Problem: find the biaxial strain in the (001) plane for which the mean nearest-neighbour distance of HfTi3N4 (Cmmm) equals 2.110 Å within a tolerance of 0.002 Å. Calculations use PET-OMAD-S in UPET. Consider only -1, 0, +1 and +2 %, since runs at any other setting are not possible here.

The first run, at 0 %, gives 2.128 Å. With the value too high, the next setting is chosen on the side indicated by the fact that stretching a crystal usually moves its atoms apart. This is -1 %, and the result is 2.111 Å. The value is accepted. In total, two runs were made.